For Ga3InSb4 (Amm2), I'm looking for the share of Sb replaced by Sn that gives a lattice parameter b of 8.8216 Å ± 0.0040 Å, using PET-OMAD-S in UPET 0.3.1. For this check, the available settings are 0, 6.25, 12.5 and 25 %, so the answer has to come from one of those.

At 0 % the result is 8.7947 Å. First run: an extreme setting, and the value is too low. There is nothing further out in that direction, so the search moves the other way. 12.5 % gives 8.8221 Å. This one is inside the tolerance, and the search ends with two runs. An interpolation between runs puts exactly 8.8216 Å at about 12.27 %.